To find which of 12 crystals of space group P-4m2 reaches a band gap of 0.40 eV within 0.07 eV, the band gap is calculated for one candidate after another with PBEsol in GPAW. All calculations start from structures previously relaxed with r2SCAN. Known values of mean atomic mass for the candidates:

| candidate | mean atomic mass (u) |
|---|---|
| Si7Ge | 33.7 |
| InAlSb2 | 96.3 |
| B2PN | 16.7 |
| Ge3Sn | 84.1 |
| GaAlP2 | 39.7 |
| Si7Sn | 39.4 |
| ScNbO4 | 33.6 |
| LaNbO4 | 49.3 |
| GaInBiAs | 117.1 |
| SnPb3 | 185.1 |
| In2BiAs | 128.4 |
| NbAlO4 | 30.6 |

Earlier results for crystals of space group P-4m2 show that those with a higher mean atomic mass mostly have a smaller band gap. This guides the choice.

For In2BiAs, the first candidate, the band gap comes out as 0.00 eV.

The result falls short of the target. Next is a crystal with a lower mean atomic mass, GaInBiAs (117.1 u), which gives 0.00 eV.

Since the value is below the target, a candidate with a lower mean atomic mass follows: InAlSb2, at 96.3 u. Result: 0.42 eV.

This crystal meets the criterion, so no further candidates are checked.